### CaZrO3 (cubic perovskite): setting the volume per atom by pressure

Goal: find the pressure at which the volume per atom of CaZrO3 (cubic perovskite) reaches 13.72 Å³, within 0.02 Å³. Calculations with rigid-ion Morse in LAMMPS are used to answer this. Runs can be done at 0, 1.5, 3 and 4.5 GPa only.

The search starts at 0 GPa, which gives 14.03 Å³. Current result is too high, and pressure lowers the volume per atom. That points to 1.5 GPa, which comes out at 13.92 Å³. From the last two runs, a linear estimate gives roughly 4.2 GPa. The closest setting that can be run is 4.5 GPa, and it yields 13.71 Å³. That is within tolerance, so the search stops here.